## Finding a crystal with a target band gap among crystals of space group F-43m

We search 10 crystals of space group F-43m for a band gap of 0.652 eV, within 0.050 eV, and calculate the band gap for one candidate at a time with PBE in GPAW.

Earlier calculations give the mean nearest-neighbour distance of each candidate, as listed below.

```
candidate   mean nearest-neighbour distance (Å)
YZnAlPd                                  2.8740
BaHfAl4                                  2.9746
CaNbCrPbO6                               2.1369
TiSi4GeN8                                1.9060
Li2InPd                                  2.7761
MgZnAl4Te8                               2.7608
BaNbCrPbO6                               2.1747
SrNbCrPbO6                               2.1530
BaNaZrBiO6                               2.2634
MgPt4Sn                                  2.8328
```

Earlier results for crystals of space group F-43m show that those with a larger mean nearest-neighbour distance mostly have a smaller band gap. I use this to guide the choice. The first candidate is BaNbCrPbO6, and its band gap is 0.873 eV. This is above the target, so we pick a crystal with a larger mean nearest-neighbour distance next: BaNaZrBiO6, with a mean nearest-neighbour distance of 2.2634 Å. It gives 1.221 eV. Against the rule of thumb, BaNaZrBiO6 takes us further from the target. The mean nearest-neighbour distance alone does not decide the outcome, and we go on. Since the last value is too high, the next candidate is MgZnAl4Te8, with a larger mean nearest-neighbour distance of 2.7608 Å. We obtain 0.665 eV. That is close enough to 0.652 eV, and the search ends with this crystal.